This section seeks the share of Ba replaced by Sr that brings the density of Ba3ZrTi2O9 (P-3m1) to 5.8 g/cm³, within 0.1 g/cm³. The calculations are done with MACE-MPA-0+D3(BJ) in MACE. Within this work, runs are possible at 0, 33.3, 66.7 and 100 % and at no other settings.

Starting at 66.7 %, the calculation gives 5.5 g/cm³.

This is too low, and a single run does not show which way to go, so a second run is made at 100 %. It gives 5.1 g/cm³.

The last two runs, joined by a straight line, place the target at about 42 %. At 33.3 %, the nearest setting to that, the result is 5.8 g/cm³.

The tolerance is satisfied at this point, which concludes the search.